Our task is to find the biaxial strain in the (001) plane at which Al4Te3Se3 (P2/m) has a mean nearest-neighbour distance of 2.583 Å, within 0.001 Å. We shall do this by running PBE+D3(BJ) calculations in VASP. We are limited to a fixed set of settings here, namely -1, -0.5, 0, +0.5 and +1 %, so no other values can be chosen.

The first run, at +0.5 %, gives 2.578 Å. So far the value is too low. Since stretching a crystal usually moves its atoms apart, the next setting to try is +1 %, which gives 2.583 Å. The result is close enough to the target value of 2.583 Å, so no further runs are needed.